Target: a transverse speed of sound of 1.4 km/s within 0.1 km/s, among 9 crystals of space group Pm. Each candidate is calculated in turn with SevenNet-0 in SevenNet. For each candidate, the mean nearest-neighbour distance from earlier calculations is as follows.

| candidate | mean nearest-neighbour distance (Å) |
|---|---|
| CuPb3Te2Se2 | 2.78 |
| CuAgPdSn | 2.76 |
| Bi4IBr3O4 | 2.50 |
| Ni3IrSi4 | 2.33 |
| Ni2Pt2Si3Ge | 2.41 |
| BaTiSO2 | 2.16 |
| HfCo2PtSi4 | 2.38 |
| MnCo3B4 | 1.96 |
| Al2Ga2SbP3 | 2.40 |

In earlier results for crystals of space group Pm, the transverse speed of sound is mostly lower where the mean nearest-neighbour distance is larger. Candidates are chosen accordingly.

The search starts with MnCo3B4, whose transverse speed of sound comes out as 3.5 km/s. Too high, hence a larger mean nearest-neighbour distance. CuAgPdSn, at 2.76 Å, gives 1.3 km/s. The value falls inside the tolerance, so the search stops with this crystal.